We want the thickness of a film with (11-20) faces at which B2PN (P3m1) has an ionisation energy of 5.0 eV, give or take 0.1 eV. To find it we run PBEsol calculations with GPAW. We're limited here, because the only settings available for a run are 4.3, 5.8, 7.2 and 8.6 Å.

Our opening run at 5.8 Å yields 5.3 eV. We're too high, and we need a second point to see the trend, so we run at 4.3 Å. The result is 5.4 eV. That went the wrong way, so we switch to the other side, at 7.2 Å, and get 4.9 eV. So we have hit the target of 5.0 eV within the tolerance, and it took three runs in total.